Finding the biaxial strain in the (0001) plane that gives AlAs (wurtzite) a chosen mean nearest-neighbour distance

Goal: a mean nearest-neighbour distance of 2.4949 Å for AlAs (wurtzite), within 0.0008 Å, by choosing the biaxial strain in the (0001) plane. Method: PBE, run in VASP. Only the settings 0, +1, +2 and +3 % are open to us.

First run: at 0 %, the result is 2.4795 Å. So far the value is too low. We know that stretching a crystal usually moves its atoms apart. The search therefore moves to +1 %. The result is 2.4922 Å. The direction was correct. The step was too short. At +2 %, further along, the value is 2.4944 Å. The target was 2.4949 Å. This result lies within the tolerance, so we stop after three runs.

Below, each run appears once, in the order in which it was made.

<table>
<tr><th>strain (%)</th><th>mean nearest-neighbour distance (Å)</th></tr>
<tr><td>0</td><td>2.4795</td></tr>
<tr><td>1</td><td>2.4922</td></tr>
<tr><td>2</td><td>2.4944</td></tr>
</table>